The task is to find the biaxial strain in the (100) plane at which TiSi (Pnma) has an in-plane stress of 6.3 GPa, to within 0.7 GPa, using calculations with PBE in GPAW. You are limited to the settings -2.4, -1.2, +1.2 and +2.4 %, and no runs can be made at values in between.

As a starting point we take -2.4 %, and the result is -7.0 GPa. Our current result is too low, and we know that more stretching needs more tensile stress. This tells us which side of the range to search, and the next run, with -1.2 %, gives -3.4 GPa. If we draw a straight line through the two most recent results, it meets the target near +2.0 %. We therefore run at +2.4 %, the closest setting we can use, and get 6.2 GPa. Since the value now falls within the tolerance, no further runs are needed, and the search finishes after three runs.